It was to be determined which of 9 point defects in crystals that contain germanium has a maximum gap near the Fermi level of 3.307 eV within 0.080 eV. Candidates were calculated one after the other using VASP at the PBEsol level.

From earlier calculations, the following values of change in volume per atom are available for the candidates.

```
candidate,crystal structure,defect,change in volume (%)
Zr3SiGe2N8,Imm2,"Bi-doped, cell of 28 atoms",2.7
In2SiGeO7,Cm,"H-doped, cell of 33 atoms",2.3
Mg2SiGeN4,P2_1,"C-doped, cell of 32 atoms",1.1
BeCdGe2P4,I-4,"Sn-doped, cell of 40 atoms",1.2
Si3GeO8,Cmmm,"P-doped, cell of 24 atoms",8.4
Si2GeN4,Cc,"Bi-doped, cell of 28 atoms",4.9
SiGeO4,I4_1md,"Al-doped, cell of 36 atoms",-0.4
GeSnO4,Cmmm,"Cl-doped, cell of 24 atoms",7.3
Ge3N4,I-43d,"S-doped, cell of 28 atoms",5.3
```

For point defects in crystals that contain germanium, it was found earlier that the maximum gap near the Fermi level is mostly smaller where the change in volume per atom is larger. This trend is used in selecting candidates.

The calculations began with Cl-doped GeSnO4, whose maximum gap near the Fermi level came out as 0.364 eV. A result below the target was obtained, so Al-doped SiGeO4 was selected, having a smaller change in volume per atom of -0.4 %. The calculation gave 3.267 eV. This crystal is therefore the one that was sought, and the search is ended.